We looked for the pressure that brings the volume per atom of ZrHf4N5 (R-3m) to 11.080 Å³ (tolerance 0.020 Å³), calculating with PBEsol in VASP 6.6.1. The settings open to us are limited to 0, 3, 6 and 9 GPa.

The first run, at 0 GPa, gives 11.418 Å³.
The current value is too high. As pressure lowers the volume per atom, 3 GPa is the sensible next step, and it gives 11.302 Å³.
The last two points, joined by a straight line, meet the target at about 8.7 GPa. We used 9 GPa, the nearest setting, which gives 11.086 Å³.
That is within the tolerance of the target, so the search stops here.